The aim here is a volume per atom of 30.1 Å³ for GaInSbAs (Pmm2), to within 0.1 Å³, by adjusting the biaxial strain in the (010) plane. Each trial is a calculation with PET-OMat-S in UPET 0.3.1. Only the following settings can be computed: -1.5, -0.75, 0, +0.75 and +1.5 %.

A first calculation at 0 % yields 29.9 Å³. With the current result too low, physics offers a clear hint: stretching a crystal usually gives it more volume. Following that hint, the search moves to +0.75 %, which gives 30.2 Å³. This is close enough to the target of 30.1 Å³, so the search stops after two runs. Between the calculated points, the exact value of 30.1 Å³ would fall at roughly +0.500 %.